At which biaxial strain in the (0001) plane does the in-plane stress of Ni3N (P6_322) come to -5.71 GPa, within a tolerance of 0.50 GPa? To answer this, a series of PBE+rVV10L calculations was run in VASP 6.6.1. Calculations are available only at -2, -1, +1 and +2 %, so the answer can be given only in terms of these settings.

The first setting tried is +2 %, which gives 4.93 GPa.

The value obtained so far is too high, and since more stretching needs more tensile stress, the next run was placed at -1 %, which gave -2.80 GPa.

The last two runs, joined by a straight line, suggest that the target lies at about -2.1 %. The next run therefore uses -2 %, the nearest setting available, and gives -5.82 GPa.

This falls within the tolerance around the target of -5.71 GPa, so the search closes after three runs.